### Selecting from films that contain magnesium by electron affinity

Calculations with PBE in SIESTA are used to search 13 films that contain magnesium. The target is an electron affinity of 3.982 eV, with a tolerance of 0.100 eV. One candidate is calculated at a time. The crystal structures had been relaxed beforehand with PBEsol. The table below gives the band gap of each candidate, taken from earlier calculations.

| candidate | crystal structure | film | band gap (eV) |
|---|---|---|---|
| Mg2SiSnN4(100) | I-4 | 11.8 Å | 0.22 |
| NaMgF3(100) | Pnma | 8.2 Å | 5.92 |
| MgGaInO4(11-20) | R3m | 8.4 Å | 1.83 |
| MgTe(10-10) | wurtzite | 15.8 Å | 2.63 |
| Mg2ZnO3(10-10) | P-3m1 | 5.2 Å | 1.42 |
| MgCuO2(100) | Pmn2_1 | 6.6 Å | 0.45 |
| MgZn2CdS4(11-20) | P3m1 | 9.8 Å | 2.71 |
| MgZnHF3(110) | Cmcm | 4.5 Å | 6.31 |
| MgTaNbO6(100) | P-42_1m | 9.5 Å | 2.78 |
| MgScGaO4(11-20) | R3m | 6.6 Å | 3.34 |
| CaMgO2(10-10) | R-3m | 4.6 Å | 1.91 |
| Mg3ZnO4(110) | P4/mmm | 10.6 Å | 2.71 |
| MgZnHgTe3(100) | Imm2 | 6.7 Å | 1.58 |

We draw on earlier results for films that contain magnesium. In these, a larger band gap usually comes with a smaller electron affinity. The search is guided accordingly.

1. The first candidate is CaMgO2(10-10). Its electron affinity comes out as 1.136 eV.
2. This is too low. The next candidate should have a smaller band gap. We take Mg2SiSnN4(100), with a band gap of 0.22 eV. It gives 4.766 eV.
3. On a linear estimate, the target corresponds to a band gap of about 0.59 eV. The nearest remaining candidate is MgCuO2(100), with a band gap of 0.45 eV. It yields 5.142 eV.
4. The result for MgCuO2(100) moved away from the target, against the rule of thumb. The band gap is not all that counts. The search continues. We're above the target, so we pick MgGaInO4(11-20), whose band gap of 1.83 eV is larger. That gives 4.000 eV.

With this result the target is met. The search ends here.